Sought: the strain along [0001] under uniaxial stress that brings the volume per atom of CrSe (wurtzite) to 24.989 Å³, within 0.005 Å³. Each run uses PBE in SIESTA 5.4.2. The choice is limited to -2, -1, 0, +1 and +2 %, since calculations are possible at these settings and at no others.

A first run at +1 % yields 24.917 Å³. Too low, but the direction is not yet clear from a single run. A second run at 0 % gives 24.945 Å³. A linear estimate puts the target at roughly -1.6 %, so the next run is at -2 %, the closest setting. It gives 24.988 Å³. Since the result is within the tolerance, the search ends.